## Locating a chosen volume per atom among crystals of space group Cm

Among 10 crystals of space group Cm, we look for one whose volume per atom comes to 25.86 Å³, allowing 0.50 Å³. The volume per atom is obtained with r2SCAN in the unnamed plane-wave code, candidate by candidate.

As a guide, the known mean atomic mass of each candidate is collected in the table that follows.

\begin{tabular}{lr}
\hline
candidate & mean atomic mass (u) \\
\hline
ZrTi3Si8 & 38.29 \\
Al5In2Sb3AsP3 & 64.12 \\
Co7PtSiGe7 & 71.51 \\
GaAlN2 & 31.18 \\
Y2ScGa2InN6 & 46.76 \\
ZnHgSe2 & 105.98 \\
InCdAgSe3 & 95.34 \\
ZrHfTi2O8 & 41.12 \\
Nb2O5 & 37.97 \\
ZrTi2Pb3O9 & 63.50 \\
\hline
\end{tabular}

Among crystals of space group Cm, a higher mean atomic mass has mostly gone together with a larger volume per atom in earlier results, and the search makes use of this.

Calculated first, ZrTi2Pb3O9 has a volume per atom of 13.47 Å³. With the last value too low, ZnHgSe2 is taken next, as its mean atomic mass (105.98 u) is higher. The calculation yields 25.95 Å³. This crystal is the one sought, and the search ends after two runs.